My goal was to find, among 15 crystals that contain zinc, one whose volume per atom comes to 24.3 Å³ within 0.6 Å³. I ran r2SCAN calculations in the unnamed plane-wave code for one candidate at a time.

For guidance I used the known mean atomic mass of each candidate, given in this table.

\begin{tabular}{lr}
\hline
candidate & mean atomic mass (u) \\
\hline
Zn2GaAgSe4 (I-42m) & 78 \\
ZnCd2S3 (C2) & 64 \\
ZnPbO2 (P2\_1/m) & 76 \\
ZnSiO3 (Ibam) & 28 \\
ZnHg3Se4 (P-43m) & 123 \\
Zn2Cd4Se5S (Cm) & 84 \\
Mg2ZnCdTe4 (Pm) & 92 \\
La2Zn (I4/mcm) & 114 \\
MgZnSn4O10 (Amm2) & 45 \\
ZnCu5O6 (Amm2) & 40 \\
ZnGa2SiAs4 (I-42m) & 67 \\
Zn2Ag (P6\_3/mmc) & 80 \\
Zn4SiSnO8 (I-4) & 38 \\
ZnSnAsP (Cc) & 72 \\
TiZnAg2 (Heusler) & 82 \\
\hline
\end{tabular}

The choice was guided by earlier results on crystals that contain zinc: those with a higher mean atomic mass mostly also have a larger volume per atom. For ZnCu5O6, my first calculation, I got 10.6 Å³. Too low. Next I took Mg2ZnCdTe4, whose mean atomic mass is higher (92 u), and got 32.8 Å³. Following a straight line through the last two results, the target lies at a mean atomic mass of about 72 u. The nearest crystal left is ZnSnAsP (72 u), and its result was 23.9 Å³. So this is the crystal I was looking for, and I stopped after three runs.